# Searching among crystals that contain tin for a target density

Out of 11 crystals that contain tin, we wanted the one whose density is 6.63 g/cm³, give or take 0.20 g/cm³. Each candidate was calculated in turn with r2SCAN, using GPAW.

The table below gives the mean atomic mass of each candidate, which was known in advance.

<table>
<tr><th>candidate</th><th>structure</th><th>mean atomic mass (u)</th></tr>
<tr><td>Cu2ZnSnS4</td><td>Ama2</td><td>54.9</td></tr>
<tr><td>Si5GeSn2</td><td>P3m1</td><td>56.3</td></tr>
<tr><td>Cs2SnI4BrCl</td><td>I4mm</td><td>111.9</td></tr>
<tr><td>Si4Ge6SnPb</td><td>Pm</td><td>72.8</td></tr>
<tr><td>Si5Sn</td><td>I-4m2</td><td>43.2</td></tr>
<tr><td>SiSn3O8</td><td>Immm</td><td>42.7</td></tr>
<tr><td>Ge5Sn</td><td>C2/m</td><td>80.3</td></tr>
<tr><td>Si11Sn</td><td>Pmm2</td><td>35.6</td></tr>
<tr><td>LiMgAuSn</td><td>F-43m</td><td>86.7</td></tr>
<tr><td>GeSn4C3</td><td>P-4m2</td><td>72.9</td></tr>
<tr><td>Sn3Pb5Se8</td><td>P2/m</td><td>126.5</td></tr>
</table>

Among crystals that contain tin, a higher mean atomic mass has mostly gone with a higher density in earlier results. I used that to guide the choice.

1. For the first run I took Cu2ZnSnS4, and the result is 4.55 g/cm³.
2. Since the value falls short, the next candidate is LiMgAuSn, whose mean atomic mass of 86.7 u is higher. The result is 7.88 g/cm³.
3. Drawing a straight line through the last two points, the target should lie near a mean atomic mass of 74.8 u. The closest remaining candidate is GeSn4C3 at 72.9 u, which gives 6.49 g/cm³.

At 6.49 g/cm³, the result for GeSn4C3 is within the tolerance, and the search stops after three runs.